Computational search for a given change in volume per atom in point defects in crystals that contain sulfur

PBE+D3(BJ) calculations in VASP 6.6.1 are used to identify, among 14 point defects in crystals that contain sulfur, a crystal whose change in volume per atom equals -0.9 % within 0.2 %. One candidate is calculated at a time.

Below, the candidates are given with the distance to the site's neighbours known from earlier calculations.

```
candidate   crystal structure                      defect  mean distance to neighbours (Å)
TiSn3Se5S3               P3m1  Ga-doped, cell of 36 atoms                            2.558
HfReSe2S2               P-6m2  Br-doped, cell of 24 atoms                            2.720
ZrSnS4                   P2/m  As-doped, cell of 24 atoms                            2.845
Pt3Se5S                  P3m1  Cl-doped, cell of 36 atoms                            2.589
NbMoSe2S2                P3m1  As-doped, cell of 24 atoms                            2.567
W3MoSe3S5                  Cm  Bi-doped, cell of 24 atoms                            2.866
AlAsSe2S2                 P-4  Si-doped, cell of 24 atoms                            2.221
PtSnSe3S                 P3m1   N-doped, cell of 24 atoms                            2.201
PtSnS4                   P3m1  Ta-doped, cell of 36 atoms                            2.466
WS2                  P6_3/mmc   P-doped, cell of 24 atoms                            2.417
TaNbSe2S2                P3m1  Cl-doped, cell of 24 atoms                            2.585
Hf3TeSe3S2               P3m1  Sb-doped, cell of 36 atoms                            2.881
Sn4Se7S                  P3m1  Cl-doped, cell of 36 atoms                            2.808
TiSnTe2S2                P3m1  Cl-doped, cell of 24 atoms                            2.810
```

In previous results for point defects in crystals that contain sulfur, the distance to the site's neighbours and the change in volume per atom tend to rise together, so a larger distance to the site's neighbours is taken to indicate a larger change in volume per atom when candidates are selected.

Bi-doped W3MoSe3S5 is calculated first and gives 2.6 %.

As the result is too high, Ta-doped PtSnS4 is calculated next, its distance to the site's neighbours of 2.466 Å being smaller. It yields -0.4 %.

Taking a straight line through the preceding two results, a distance to the site's neighbours near 2.399 Å is predicted. Among the remaining crystals, P-doped WS2 (2.417 Å) is nearest and yields -0.8 %.

With this value, the target of -0.9 % is reached, and this crystal was taken as the answer after three runs.